### Screening crystals of three elements by band gap

Among 11 crystals of three elements, one with a band gap of 2.797 eV, within 0.100 eV, is wanted. The calculations are done with r2SCAN0 in VASP, candidate by candidate. The crystal structures were relaxed beforehand with PBE, a different method from the one used for these calculations. The table below lists the mean atomic mass of each candidate, which is already known.

\begin{tabular}{lrr}
\hline
candidate & structure & mean atomic mass (u) \\
\hline
Zn6SeS5 & P3m1 & 52.6 \\
Zn5Te3Se2 & Cm & 86.8 \\
Na2SnCl6 & Fm-3m & 41.9 \\
TiNiO3 & R-3 & 30.9 \\
ScAlN2 & P-6m2 & 25.0 \\
Cd5Te3Se2 & Cm & 110.3 \\
Na2NiO2 & I4/mmm & 27.3 \\
HgPb3Se4 & R-3m & 142.3 \\
BaTiO3 & R3m & 46.6 \\
Ga2AsP & P-4m2 & 61.3 \\
Si3PbC4 & P3m1 & 42.4 \\
\hline
\end{tabular}

For crystals of three elements, a higher mean atomic mass has mostly gone together with a smaller band gap in earlier results, and this helps us decide which candidate to try.

1. For ScAlN2, the first candidate, the calculated band gap is 3.873 eV.
2. Since the result is above the target, we look for a higher mean atomic mass. Zn6SeS5, at 52.6 u, gives 3.627 eV.
3. That is too high. Moving to a higher mean atomic mass, we take Zn5Te3Se2, whose mean atomic mass is 86.8 u. Its result is 2.807 eV.

This result meets the tolerance, so this crystal is the one we wanted.